**Maximum zone-centre phonon frequency without LO shift of crystals of space group P6_3mc and selection of a candidate**

The aim is to identify which of 12 crystals of space group P6_3mc has a maximum zone-centre phonon frequency without LO shift of 877.8 cm⁻¹, within 20.0 cm⁻¹. The maximum zone-centre phonon frequency without LO shift is calculated for one candidate at a time with PBEsol in VASP 6.6.1. The following values of mean nearest-neighbour distance were taken from earlier calculations on the candidates.

| candidate | mean nearest-neighbour distance (Å) |
|---|---|
| TaAlC2 | 2.02 |
| HfSi2C3 | 1.93 |
| KZnSb | 2.89 |
| TiC | 2.02 |
| Cd2SeS | 2.55 |
| CaGaAsO | 2.13 |
| MgScPtSi | 2.65 |
| HfC | 2.18 |
| AlGa2N3 | 1.92 |
| ZrC | 2.17 |
| Hg2TeS | 2.62 |
| MgZnCdTe3 | 2.71 |

In earlier results for crystals of space group P6_3mc, the mean nearest-neighbour distance and the maximum zone-centre phonon frequency without LO shift mostly move in opposite directions: a larger mean nearest-neighbour distance goes with a lower maximum zone-centre phonon frequency without LO shift. This trend is used in selecting the next candidate. Starting with ZrC, a value of 655.6 cm⁻¹ was obtained. As the last result is too low, HfSi2C3, with a smaller mean nearest-neighbour distance (1.93 Å), was calculated next and gave 868.5 cm⁻¹. With this result inside the tolerance, the search among the crystals was concluded after two runs.